Pressure and the mean nearest-neighbour distance of Ga3AsP2 (P3m1)

The target was a mean nearest-neighbour distance of 2.320 Å, within 0.003 Å, for Ga3AsP2 (P3m1), to be reached by choosing the pressure. The calculations were done with PBEsol in VASP. Runs were possible only at 0, 2, 4, 6 and 8 GPa.

The first run, at 0 GPa, gave 2.367 Å. The value so far was too high. Since pressure usually brings the atoms closer together, the next run used 2 GPa, which gave 2.349 Å. A straight line through the last two runs reached the target at about 5.2 GPa. The nearest available setting was 6 GPa, which gave 2.318 Å. The result matched the target of 2.320 Å within the tolerance, and no further runs were made.

The table below lists all runs described above, in the order in which they were made.

<table>
<tr><th>pressure (GPa)</th><th>mean nearest-neighbour distance (Å)</th></tr>
<tr><td>0</td><td>2.367</td></tr>
<tr><td>2</td><td>2.349</td></tr>
<tr><td>6</td><td>2.318</td></tr>
</table>